The question for this entry: at which strain along [001] under uniaxial stress does the density of NaZn2Ge2 (I4/mmm) reach 5.586 g/cm³, within 0.005 g/cm³? We answer it with LDA calculations in GPAW. Calculations can be done at -2, -1, 0, +1 and +2 %, and at no other setting.

The first run, at 0 %, gives 5.558 g/cm³.

Our last value was too low, and since stretching a crystal usually lowers its density, we know where to look next. The run at −2 % gives 5.606 g/cm³.

Fitting a straight line to the last two runs gives an estimate of about −1.2 %. We take −1 %, as close as we can get, and obtain 5.583 g/cm³.

This is within the tolerance, and the search is complete after three runs.